Picking one of the crystals of space group I-42m by its elastic constant C12

We search 11 crystals of space group I-42m for an elastic constant C12 of 26.79 GPa, allowing 2.00 GPa either way. One candidate at a time, the elastic constant C12 is calculated with r2SCAN in the unnamed plane-wave code. Earlier calculations provide the volume per atom of every candidate, as listed here.

```
candidate   volume per atom (Å³)
Cu2ZnSnS4                 19.812
ZnAl2SiAs4                22.183
ZnCu2GeSe4                21.770
Ga4GeSb2Se                26.333
Li2HgSiTe4                30.593
Cu3AsS4                   18.114
In2HgTe4                  36.039
Ga2HgTe4                  32.407
In4GeSb2Se                32.467
Cu2HgSiSe4                22.516
Na3BiO4                   16.837
```

Among crystals of space group I-42m, a larger volume per atom usually goes with a lower elastic constant C12, according to earlier results. This helps us decide which candidate to try next.

1. We begin with Na3BiO4, which gives 42.18 GPa.
2. The value lies above the target, so we turn to Cu2HgSiSe4, whose volume per atom of 22.516 Å³ is larger. It comes out at 56.78 GPa.
3. Cu2HgSiSe4 did not behave as the rule of thumb suggested: its result moved away from the target. So the volume per atom is not the whole story, and we keep searching. We are too high, which points to a crystal with a larger volume per atom. With 36.039 Å³, In2HgTe4 fits, and it gives 25.32 GPa.

This is the crystal that meets the target, found after three runs.